Here the target is an effective hole mass of 0.32 mₑ, within 0.01 mₑ. There are 8 crystals of space group P3m1 that contain sulfur to choose from. We work through them one at a time with r2SCAN in the unnamed code. Below is the band gap for each candidate. These values come from earlier calculations.

| candidate | band gap (eV) |
|---|---|
| MgZn5Se2S4 | 2.225 |
| MgHgS2 | 1.164 |
| Mg3Cd3SeS5 | 1.739 |
| Mg3Zn3SeS5 | 2.461 |
| Mg3Hg3SeS5 | 0.503 |
| Pb4TeSe2S | 1.269 |
| MgZn5Te5S | 1.075 |
| Zn3CdSe2S2 | 1.826 |

Earlier results for crystals of space group P3m1 that contain sulfur show a pattern. Those with a larger band gap mostly have a larger effective hole mass. This guides our choice. The first candidate is MgHgS2. Its effective hole mass comes out at 0.39 mₑ. That is too high. So we pick a crystal with a smaller band gap: Mg3Hg3SeS5, whose band gap is 0.503 eV. It gives 0.30 mₑ. A larger band gap should bring the value up. So we try MgZn5Te5S, at 1.075 eV. The result is 0.33 mₑ. This is the crystal we were looking for.